The question here is at which biaxial strain in the (0001) plane the density of Ba2TaBiO6 (R-3) reaches 7.96 g/cm³, within 0.01 g/cm³. It is answered with PBE calculations in VASP. Calculations for this entry are available only at -3, -2, -1 and 0 %.

The opening run is made at 0 % and comes out at 7.77 g/cm³. The value so far is too low, and since stretching a crystal usually lowers its density, the next setting to try is -2 %, which gives 7.91 g/cm³. Taking a straight line through the previous two runs, the target falls at about -2.7 %, and the closest setting that can be used, -3 %, produces 7.97 g/cm³. The result lies within the allowed deviation from the target, so the search ends after three runs.